Tuning the band gap of YbGdAl2O6 (P-3m1) through the pressure

For YbGdAl2O6 (P-3m1), we search for the pressure that gives a band gap of 3.34 eV, within 0.01 eV, using PBEsol as implemented in VASP. We compute this quantity only at 0, 2.5, 5 and 10 GPa.

The first run, at 2.5 GPa, gives 3.26 eV. Being too low, this result needs a second run to indicate the direction. At 0 GPa, we obtain 3.22 eV. Since the step points in the wrong direction, we reverse and calculate at 5 GPa, which gives 3.29 eV. Drawing a straight line through the two latest results places the target at about 8.6 GPa. At the nearest setting, 10 GPa, we find 3.34 eV. This result lies within the tolerance, and the search ends.